**Pressure and the band gap of MgHgCl4 (P-4m2)**

We seek the pressure at which MgHgCl4 (P-4m2) has a band gap of 2.082 eV, within 0.009 eV. The answer comes from PBE+D3(BJ) calculations in VASP. Only the settings 0, 1, 2 and 4 GPa are available for runs.

The search begins at 0 GPa, with a result of 2.404 eV. The search started from an extreme setting. That run gave a value that was too high. All remaining settings therefore lie on one side. The next choice was 2 GPa, which gave 2.060 eV. The target lies between the results at 0 GPa and 2 GPa. The next run is at 1 GPa, between the two. It gives 2.106 eV. The search ends without a match. The settings 1 GPa and 2 GPa are neighbours, and the target of 2.082 eV lies between their results. Neither result is within the tolerance. The closest is 2 GPa, with 2.060 eV. A straight line between the two results reaches the target at about 1.5 GPa.